## ZrNbN2 (P4/mmm): finding the strain along [110] under uniaxial stress that gives a chosen volume per atom

For ZrNbN2 (P4/mmm) I wanted the strain along [110] under uniaxial stress at which the volume per atom reaches 11.378 Å³, within 0.010 Å³. I searched for it with PBE calculations in the unnamed plane-wave code. The available settings are -3, -2, -1 and 0 %. No runs are possible between or beyond these values.

The search began at 0 %, with a result of 11.449 Å³.
The current value is too high. Stretching a crystal usually gives it more volume, so I chose -1 % as the next setting. It gave 11.375 Å³.
Since this lies within the tolerance, no further runs were needed. The search took two runs in total.
By interpolating between the runs, I place the exact target of 11.378 Å³ at about -0.96 %.